Take Al2O3 (R-3c). Which pressure gives it a density of 3.981 g/cm³, to within 0.005 g/cm³? We'll find out by running PBEsol in VASP 6.6.1. Runs are possible at 0, 1.5, 3 and 6 GPa. That's the full list.

First run: 0 GPa. Result: 3.954 g/cm³.

Our value is too low. Because pressure raises the density, the next step is 1.5 GPa. It gives 3.978 g/cm³.

That is close enough to 3.981 g/cm³. The search is done after two runs.